For Ce2ZrCoO6 (Fm-3m), the question was at which pressure its change in volume per atom would equal -2.45 %, to within 0.20 %. Runs with SevenNet-l3i5 in SevenNet 0.13.0 were made to answer it. The calculations were restricted to the settings 3, 6, 9 and 12 GPa, and no other values were accessible.

Starting at 9 GPa, the first result was -3.45 %. Too low a value had been obtained, and with only one run the direction was unclear. At 3 GPa, the second run gave -1.21 %. A linear estimate from the last two runs put the target at about 6.3 GPa, so the next run was made at the nearest available setting, 6 GPa. It gave -2.37 %. The search was therefore finished, having reached -2.45 % within the tolerance.